At what share of Ga replaced by Al does Ga3InSbAs3 (Cm) reach an effective hole mass of 0.06 mₑ, within 0.01 mₑ? Calculations with r2SCAN in the unnamed code can answer that, as follows. Only the following settings can be run: 0, 33.3, 66.7 and 100 %.

The first calculation is at 66.7 % and yields 0.17 mₑ. Since the result is too high and a single run cannot tell the direction, I checked 33.3 % as well. The result there is 0.12 mₑ. Still short of the target, though moving the right way, so I continued to 0 %, which gives 0.06 mₑ. That is within tolerance of the target, so the search stops here.

Here are all the runs described above, in the order they were made:

\begin{tabular}{lr}
\hline
share replaced (\%) & hole mass (mₑ) \\
\hline
66.7 & 0.17 \\
33.3 & 0.12 \\
0 & 0.06 \\
\hline
\end{tabular}